Screening crystals of two elements for a target band gap

The task is to find, among 14 crystals of two elements, a crystal with a band gap of 1.8 eV. The tolerance is 0.1 eV. The calculations use MGGAC in VASP, one candidate at a time. The crystal structures had been relaxed beforehand with a different method, HSE06. The mean atomic mass of all candidates is already available. It is listed below.

```
candidate	structure	mean atomic mass (u)
ZnS	P6_3mc	48.72
SiC	P6_3mc	20.05
InP	zinc blende	72.90
TiO2	Pnma	26.62
BAs	zinc blende	42.87
Nb2O5	C2/m	37.97
SrN6	Fddd	24.52
WO3	Pbcn	57.96
Cu3As	ReO3 type	66.39
Cu3N	ReO3 type	51.16
PbS	rock salt	119.63
Ga2S3	Cc	47.13
SiGe	zinc blende	50.36
GeS2	I-42d	45.58
```

We use a rule from earlier results for crystals of two elements. In these crystals, the band gap mostly falls as the mean atomic mass rises. So a higher mean atomic mass points to a smaller band gap.

The first crystal tried is SiC. The result is 3.0 eV. This is above the target. A higher mean atomic mass should help. BAs has a mean atomic mass of 42.87 u, and its result is 1.8 eV. The value meets the target of 1.8 eV. The search ends with this crystal.